At which biaxial strain in the (100) plane does the volume per atom of In8AsN7 (Cm) come to 17.65 Å³, within 0.03 Å³? This was answered with PBE calculations in VASP 6.6.1. Runs were possible only at -1, 0, +1 and +2 %.

A first calculation at 0 % returned 17.45 Å³. It is known that stretching a crystal usually gives it more volume. Because the current value was too low, +2 % was chosen next. It gave 17.88 Å³.

The last two results, joined by a straight line, pointed to about +0.9 %. The nearest setting was +1 %, which gave 17.67 Å³. This was close enough to 17.65 Å³ to end the search. In total it took three runs.

The runs were carried out in the following order.

```
strain (%)  volume per atom (Å³)
0                          17.45
2                          17.88
1                          17.67
```